**Which biaxial strain in the (001) plane gives SrTiO3 (I4/m) the density I wanted**

At what biaxial strain in the (001) plane does SrTiO3 (I4/m) reach a density of 4.453 g/cm³, within 0.010 g/cm³? I worked it out with PBEsol calculations in Quantum ESPRESSO. I can only run the calculations at -2, -1, 0, +1 and +2 %, so the answer has to come from one of those settings.

First I tried 0 %. That gives 4.395 g/cm³. The result so far is too low, and stretching a crystal usually lowers its density. That points to −1 %, and the run there gave 4.460 g/cm³. Since this is within the tolerance, I ended the search here.